# Finding the strain along [100] under uniaxial stress that gives Na2ScPCO7 (P2_1/m) the wanted volume per atom

For Na2ScPCO7 (P2_1/m), the volume per atom should come to 13.49 Å³, within 0.01 Å³, and the task is to find the strain along [100] under uniaxial stress that does this. Calculations are made with MACE-MPA-0 in MACE 0.3.16. For reference, the settings that can be run are -2.25, -1.5, -0.75 and 0 %. Values in between cannot be computed directly.

The run at 0 % comes out at 13.69 Å³.

The value so far is too high. Since stretching a crystal usually gives it more volume, the next run moves to −1.5 %, which gives 13.55 Å³.

Linearly, the last two runs point to about −2.14 %. The run at −2.25 %, as close as the settings allow, gives 13.49 Å³.

With this result inside the tolerance, the search is complete after three runs.